# Finding a target formation energy among crystals that contain selenium

Using GPAW with r2SCAN, we calculate the formation energy of 11 crystals that contain selenium one at a time, until one reaches -0.70 eV/atom within 0.06 eV/atom. For every candidate the mean atomic mass is known in advance, as listed below.

```
candidate	structure	mean atomic mass (u)
Ag4TeSe	Pc	106.34
Ge7Te6Se	R3	96.64
TaCu3SeS3	R3m	68.34
Mg2SeS	Pmmn	39.91
ZnPb2Te2Se	P3m1	135.66
ZnAl4CdSe8	C2	65.53
Zn3Te2Se	C222	88.39
Ba2ScNbSe6	Fm-3m	88.63
K5AgSe3	P-62m	60.03
Cd6Te5Se	Cm	115.95
Cd2Hg2TeSeS2	Amm2	112.09
```

Among crystals that contain selenium, a higher mean atomic mass has mostly gone together with a higher formation energy in earlier results. This helps us decide which candidate to try next.

Our starting candidate is ZnPb2Te2Se. Its formation energy turns out to be -0.45 eV/atom.

We are above the target, and a crystal with a lower mean atomic mass comes next: Cd6Te5Se, at 115.95 u. Its result is -0.59 eV/atom.

A linear estimate gives a mean atomic mass of about 100.46 u. Among the remaining candidates, Ge7Te6Se comes closest at 96.64 u. It gives -0.05 eV/atom.

For Ge7Te6Se, the value went the wrong way, contrary to the rule of thumb. The mean atomic mass evidently does not decide everything, and the search goes on. We are above the target, and a crystal with a lower mean atomic mass comes next: K5AgSe3, at 60.03 u. Its result is -1.01 eV/atom.

From a linear estimate based on the last two runs, the target should lie at a mean atomic mass near 71.85 u. The closest candidate left is TaCu3SeS3, with 68.34 u. Its result is -0.71 eV/atom.

With this, the target of -0.70 eV/atom is met, and the search among the crystals ends.